Thickness of a film with (110) faces as a control parameter for the mean nearest-neighbour distance of AlAs (zinc blende)

At which thickness of a film with (110) faces does AlAs (zinc blende) reach a mean nearest-neighbour distance of 2.4490 Å, within 0.0007 Å? We determine this by MACE-MPA-0 calculations with MACE 0.3.16. Each run must use one of the settings 6, 10, 14.1 and 18.1 Å. Other settings are not available.

At 18.1 Å, the first calculation gives 2.4573 Å. Because the opening run was made at an extreme setting and already gave a value that is too high, the search can only move in one direction. We continue with 10 Å, which yields 2.4487 Å. This lies within the tolerance around the target of 2.4490 Å, so the search ends after two runs.